Searching over share of Ge replaced by C for a target maximum zone-centre vibration frequency in GeSn (zinc blende)

Our question: at what share of Ge replaced by C does the maximum zone-centre vibration frequency of GeSn (zinc blende) reach 460.1 cm⁻¹, within 10.0 cm⁻¹? We answer it with PET-OMAD-S calculations in UPET. Runs are possible at 0, 25, 50, 75 and 100 %, and at no other setting.

First try: 50 %. This gives 488.2 cm⁻¹.

The value is above the target. With a single point we cannot yet see the direction. We try 25 %. The result is 460.4 cm⁻¹. The result lies within the tolerance. The search is over after two runs.